**Which of the crystals with the wurtzite structure has the wanted lattice parameter a**

Among 10 crystals with the wurtzite structure, we look for one with a lattice parameter a of 4.2932 Å, within 0.0500 Å. The lattice parameter a is calculated for one candidate at a time with rSCAN in VASP 6.6.1.

The mean atomic mass needs no new calculation, since it is known for every candidate. Here it is.

\begin{tabular}{lr}
\hline
candidate & mean atomic mass (u) \\
\hline
InAs & 95 \\
ZnTe & 96 \\
MgTe & 76 \\
ZnO & 41 \\
CdTe & 120 \\
PdTe & 117 \\
BeO & 13 \\
ZnSe & 72 \\
ZnS & 49 \\
BAs & 43 \\
\hline
\end{tabular}

Previous results for crystals with the wurtzite structure point to a pattern. Those with a higher mean atomic mass tend to have a larger lattice parameter a, and this pattern steers the search.

First in line is BeO, with a result of 2.6874 Å. This is too low, so the next candidate should have a higher mean atomic mass: ZnTe, with 96 u. It gives 4.3126 Å. The value now falls within the accepted range around the target, so this is the crystal the search was after.